Search among crystals that contain calcium for a given formation energy

We seek, among 15 crystals that contain calcium, one whose formation energy is -2.75 eV/atom within 0.10 eV/atom, calculating the formation energy of one candidate at a time with PBE in the unnamed plane-wave code.

Values of volume per atom from earlier calculations are as follows.

<table>
<tr><th>candidate</th><th>structure</th><th>volume per atom (Å³)</th></tr>
<tr><td>Ca3TiBi2C</td><td>P-6m2</td><td>26.207</td></tr>
<tr><td>CaSO4</td><td>Pmn2_1</td><td>13.753</td></tr>
<tr><td>CaMnO2</td><td>I4_1/amd</td><td>12.432</td></tr>
<tr><td>Ca3Zn2O5</td><td>R-3m</td><td>12.348</td></tr>
<tr><td>SrCaTi2O6</td><td>Pmm2</td><td>12.266</td></tr>
<tr><td>Ca2Be4As3P</td><td>Cm</td><td>17.327</td></tr>
<tr><td>CaGa2</td><td>P6_3/mmc</td><td>21.581</td></tr>
<tr><td>CaTiO3</td><td>cubic perovskite</td><td>11.702</td></tr>
<tr><td>CaZr2SnO6</td><td>P4/mmm</td><td>14.325</td></tr>
<tr><td>Sr3CaSi8</td><td>R32</td><td>23.072</td></tr>
<tr><td>Ca3ZrAs2C</td><td>P-6m2</td><td>24.552</td></tr>
<tr><td>CsCa2Nb3O10</td><td>P4/mmm</td><td>15.022</td></tr>
<tr><td>BaCaTi2O6</td><td>R3m</td><td>12.681</td></tr>
<tr><td>Ca2Sc2O5</td><td>Ima2</td><td>13.871</td></tr>
<tr><td>CaIrSi3</td><td>I4mm</td><td>17.601</td></tr>
</table>

For crystals that contain calcium, earlier results indicate that volume per atom and formation energy mostly rise together: a larger volume per atom usually means a higher formation energy. The next candidate is picked on this basis. First, Ca3TiBi2C. Result: -0.26 eV/atom. Too high, so a crystal with a smaller volume per atom is next: CsCa2Nb3O10, with volume per atom 15.022 Å³. It gives -2.77 eV/atom. This meets the target of -2.75 eV/atom, so the search ends with this crystal.